Question: at which strain along [0001] under uniaxial stress does the volume per atom of GaInO3 (R-3) reach 11.09 Å³, within 0.01 Å³? Calculations with PBEsol in Quantum ESPRESSO 7.5 answer it. Runs are possible only at -0.8, 0, +0.8 and +1.6 %.

We start at 0 % and get 11.12 Å³.

With the value too high, the search turns to −0.8 %, because stretching a crystal usually gives it more volume. The run gives 11.09 Å³. The value falls within the tolerance. No further run is needed.